**Finding the strain along [0001] under uniaxial stress that gives Ge5Sn3 (P3m1) a set density**

The task was to find the strain along [0001] under uniaxial stress that brought the density of Ge5Sn3 (P3m1) to 5.18 g/cm³, within 0.01 g/cm³. Calculations were done with PBE in SIESTA 5.4.2. Only the settings -3.6, -2.4, -1.2 and 0 % were accessible to the calculations.

We started at 0 %, which gave 5.13 g/cm³.

The result so far was too low. It is known that stretching a crystal usually lowers its density, so -1.2 % was chosen next and gave 5.17 g/cm³. This was within the tolerance, and the search ended after two runs.